The task is to pick, from 11 crystals that contain scandium, a crystal with a band gap of 5.35 eV within 0.10 eV. We calculate the band gap with r2SCAN+rVV10 in VASP, one candidate at a time. Before these calculations, all structures were relaxed with PBEsol. For each candidate, the mean atomic mass is known in advance, as listed here.

| candidate | structure | mean atomic mass (u) |
|---|---|---|
| ScNbNi2 | Pm | 63.8 |
| LaScFeBiO6 | R3 | 54.5 |
| ScGaO3 | P6_3/mmc | 32.5 |
| LaScO3 | cubic perovskite | 46.4 |
| ScFe2BiO6 | R3 | 46.2 |
| ScAlO3 | R3c | 24.0 |
| ScInN2 | C2/m | 46.9 |
| ScTi6Nb | P-6m2 | 53.1 |
| ScAl2BN4 | P-42m | 20.7 |
| ScGaO3 | C2/c | 32.5 |
| YScAlN3 | P3m1 | 33.8 |

Since earlier results for crystals that contain scandium show that a higher mean atomic mass mostly goes with a smaller band gap, this trend serves as a guide in the search.

The search opens with ScInN2, whose band gap is 1.58 eV.

Since the result is too low, we move to ScAlO3, whose mean atomic mass of 24.0 u is lower. Its result is 5.30 eV.

It matches the target of 5.35 eV, and the search stops with this crystal.